The question was at which strain along [1-100] under uniaxial stress the minimum optical phonon frequency of ScAl2N3 (P3m1) would be 81.59 cm⁻¹, with a tolerance of 0.40 cm⁻¹. It was answered by runs with PBEsol in the unnamed plane-wave code. The available settings were limited to 0, +1.5, +3 and +4.5 %, and no runs were made at other values.

The search began at +4.5 %, where the calculation gave 88.10 cm⁻¹. At the outermost setting, the first run had returned a value above the target. The search continued on the one remaining side with +1.5 %, which gave 81.66 cm⁻¹. This lay within the tolerance, and no further settings were tried.